**Which of the films with (11-20) faces meets the electron affinity target**

This search goes through 11 films with (11-20) faces, one at a time, until one shows an electron affinity of 3.6 eV within 0.1 eV. Method: PBE0@PBE in GPAW. Structures were relaxed beforehand with PBE.

From earlier calculations, band gap for each candidate is as follows.

\begin{tabular}{lrrr}
\hline
candidate & crystal structure & film & band gap (eV) \\
\hline
MgZnSe2(11-20) & P3m1 & 6.2 Å & 4.102 \\
ZnCdSe2(11-20) & P3m1 & 4.2 Å & 3.958 \\
Mg2PBr(11-20) & R3m & 12.7 Å & 2.394 \\
MgZnSeS(11-20) & P3m1 & 8.1 Å & 4.303 \\
Zn2TeSe(11-20) & R3m & 4.2 Å & 3.945 \\
Si5Ge(11-20) & P3m1 & 5.9 Å, H-capped & 2.816 \\
InAlN2(11-20) & P3m1 & 10.0 Å & 2.625 \\
La2SO2(11-20) & P-3m1 & 6.1 Å & 4.090 \\
AlAs(11-20) & wurtzite & 16.2 Å & 2.841 \\
SnPbTeSe(11-20) & R3m & 6.7 Å & 1.470 \\
ZnCdSeS(11-20) & P3m1 & 6.2 Å & 3.679 \\
\hline
\end{tabular}

For films with (11-20) faces, earlier calculations found a smaller electron affinity mostly where the band gap is larger. The next candidate is picked on that basis.

First candidate: La2SO2(11-20), with an electron affinity of 1.0 eV.

Since the value is too low, SnPbTeSe(11-20) is tried next for its smaller band gap of 1.470 eV. It gives 3.6 eV.

The search ends here, with this crystal as the answer.